## How a crystal with a target transverse speed of sound is picked out from crystals of space group I-4m2

The question is which of 9 crystals of space group I-4m2 has a transverse speed of sound of 3.7 km/s, within 0.1 km/s. It is answered by calculating the transverse speed of sound of the candidates one by one, with PBEsol in VASP 6.6.1. Before the search is started, the known values of volume per atom for the candidates are listed, taken from earlier calculations.

<table>
<tr><th>candidate</th><th>volume per atom (Å³)</th></tr>
<tr><td>GaIn2AsP2</td><td>24.4</td></tr>
<tr><td>ZrHfGe2O8</td><td>11.6</td></tr>
<tr><td>Sc3Ga5N8</td><td>12.4</td></tr>
<tr><td>Ga2AgAsSe2</td><td>23.8</td></tr>
<tr><td>Ga2InSb2P</td><td>27.4</td></tr>
<tr><td>In2AgAsSe2</td><td>27.7</td></tr>
<tr><td>Al2AgAsSe2</td><td>23.8</td></tr>
<tr><td>Mg4CdSe3S2</td><td>25.0</td></tr>
<tr><td>Al3SbAs2</td><td>24.9</td></tr>
</table>

For crystals of space group I-4m2, the volume per atom and the transverse speed of sound have mostly moved in opposite directions in earlier results: a larger volume per atom went with a lower transverse speed of sound. The next candidate is chosen on this basis. The search is started with Al2AgAsSe2. Its transverse speed of sound comes out as 2.2 km/s. The value is too low. The next candidate is therefore ZrHfGe2O8, whose volume per atom of 11.6 Å³ is smaller, and 3.7 km/s is found for it. This crystal is therefore the one that was looked for, and the search is complete.